The goal is a crystal with an ionisation energy of 5.546 eV, within 0.040 eV. The candidates are 8 films with (11-20) faces. We compute them one after another with HSE06@PBE in GPAW 26.7.0. The crystal structures were relaxed beforehand with PBEsol.

Previous calculations provide the band gap for all candidates. The table below collects them.

```
candidate,crystal structure,film,band gap (eV)
GaAlN2(11-20),–,"8 Å, Ga at the surface",3.427
AlInAsP(11-20),R3m,12.2 Å,1.646
SrMoSnO6(11-20),P312,10.7 Å,3.486
Zn4TeSe2S(11-20),P3m1,4.0 Å,3.800
ZnHgSeS(11-20),R3m,8.1 Å,2.107
Zn2Cd2Te3Se(11-20),–,"9 Å, Se at the surface",2.194
LiInAsCl(11-20),R3m,6.3 Å,1.780
AlAgO2(11-20),R-3m,8.6 Å,2.795
```

Previous results on films with (11-20) faces indicate that the ionisation energy is mostly higher where the band gap is larger. The search relies on this trend.

Our first candidate, AlInAsP(11-20), yields 5.488 eV.

The result is too low. We therefore pick a crystal with a larger band gap: LiInAsCl(11-20), at 1.780 eV. It gives 5.524 eV.

This lies within the tolerance, so this crystal is the one looked for.